### Strain along the line at right angles to a shortest lattice vector under uniaxial stress as a control on the minimum direct gap of Ga4SeS3 (single layer)

The aim here is to find the strain along the line at right angles to a shortest lattice vector under uniaxial stress at which Ga4SeS3 (single layer) attains a minimum direct gap of 2.868 eV, to within 0.002 eV. The minimum direct gap is computed with r2SCAN in GPAW 26.7.0. It should be kept in mind that the calculations were restricted to -1.6, -0.8, 0, +0.8 and +1.6 %.

The search opens with a run at 0 %, which gives 2.810 eV. That falls short of the target. To learn which way the value moves, a second run is made at +0.8 %, yielding 2.740 eV. Fitting a straight line to the last two results gives an estimate of about -0.66 %. The nearest available choice is -0.8 %, where the calculation returns 2.861 eV. The direction was correct, though the step was not large enough. At -1.6 %, further on, the value is 2.873 eV. The settings -1.6 % and -0.8 % are neighbours in the available range, and the target of 2.868 eV lies between their results, yet neither result falls within the tolerance. The closest is -1.6 %, with 2.873 eV. A straight line between the two results would reach the target at about -1.27 %.

For reference, all of these runs are collected in the following table in the order they were made.

```
strain (%)  minimum direct gap (eV)
0                             2.810
0.8                           2.740
-0.8                          2.861
-1.6                          2.873
```